For ThPbI6 (P-31c), the refractive index should reach 1.987, give or take 0.007. The setting varied is the share of I replaced by Br, and each run uses r2SCAN in the unnamed code. Runs are available only at the following settings: 0, 16.7, 66.7, 91.7 and 100 %.

At 91.7 %, the starting point, the result is 2.006.

Too high so far. To find out which way to move, a second run is done at 66.7 %, with a result of 2.061.

Wrong direction. Switching to the other side, the run at 100 % gives 1.988.

That is within the tolerance, so the search ends here.